We searched for the volume per atom that gave SrO (rock salt) a pressure of 1.6 GPa, within 0.2 GPa. The calculations used HSE06 in VASP 6.6.1. The available settings were 16.901, 17.171, 17.526 and 17.752 Å³. No others could be used.

A first run at 17.752 Å³ came out at -2.7 GPa. A smaller volume means a higher pressure. The value so far was too low, so this fixed the side to search. We ran 17.526 Å³ and obtained -1.6 GPa. A linear estimate put the target at about 16.87 Å³. The next run used 16.901 Å³, the nearest setting. Result: 1.7 GPa. The result was close enough to the target of 1.6 GPa. The search ended after three runs.

All runs described above are collected here, in the order in which they were done.

| volume per atom (Å³) | pressure (GPa) |
|---|---|
| 17.752 | -2.7 |
| 17.526 | -1.6 |
| 16.901 | 1.7 |